The minimum direct gap of AlInSbP (Pmm2) should come to 0.898 eV, within 0.006 eV. Runs with HSE06@PBE in GPAW 26.7.0 search for the strain along [001] under uniaxial stress that gives it. The structures were relaxed beforehand with PBEsol, a different method. We can run at -1.2, 0, +1.2 and +2.4 % only.

A first run at 0 % yields 0.860 eV. The result is too low. To find the direction, a second run is made at -1.2 %, which gives 0.899 eV. This meets the target of 0.898 eV within tolerance, and no further runs are needed. By interpolation between runs, the value 0.898 eV falls at about -1.17 %.